Finding a crystal with a given effective hole mass among crystals that contain sulfur

The task is to find, among 12 crystals that contain sulfur, a crystal whose effective hole mass is 0.93 mₑ within 0.03 mₑ. We use PBEsol in GPAW with local orbitals and calculate one candidate after the other. The crystal structures had been relaxed with r2SCAN before these calculations. We start from the minimum direct gap of each candidate, which earlier calculations provide. The values are collected below.

```
candidate,structure,minimum direct gap (eV)
TiGeSn2Se4S4,C2,0.952
CdS,P6_3mc,0.981
NaInS2,I-42d,1.950
ZnS,P6_3mc,2.034
SiGeSn2Se4S4,C2,1.835
Zn2Cd2Se3S,Pm,0.814
InAsS4,I-4,2.230
ZnHgS2,Cm,0.407
Hf2Pt2SeS7,Cm,0.832
Mg2Cd2Te2SeS,Pmm2,1.023
ZrGeSn2Se4S4,C2,1.242
MgZnHgS3,P3m1,0.753
```

Among crystals that contain sulfur, earlier results show the effective hole mass mostly rising with the minimum direct gap: a larger minimum direct gap usually means a larger effective hole mass. This guides the search. For Mg2Cd2Te2SeS, our first candidate, the calculation gives 0.28 mₑ. We need a higher result, which points to a larger minimum direct gap. InAsS4, with 2.230 eV, gives 0.94 mₑ. The result is within the tolerance, and this crystal is the one the search was after.